Si5Sn3 (Cmm2): search over strain along [100] under uniaxial stress for a target mean nearest-neighbour distance

Calculations with PET-OMat-S in UPET were used to find the strain along [100] under uniaxial stress that brought the mean nearest-neighbour distance of Si5Sn3 (Cmm2) to 2.4963 Å, within 0.0007 Å. Runs were possible only at -2, -1, 0, +1 and +2 %.

A first calculation at +2 % gave 2.4995 Å. So far the result was too high. It is known that stretching a crystal usually moves its atoms apart. On that basis 0 % was chosen next. It gave 2.4937 Å. From a straight line through the last two points, the target lay at about +0.9 %. At +1 %, the nearest available setting, the result was 2.4965 Å. The search ended here, since the result was inside the tolerance. Total: three runs.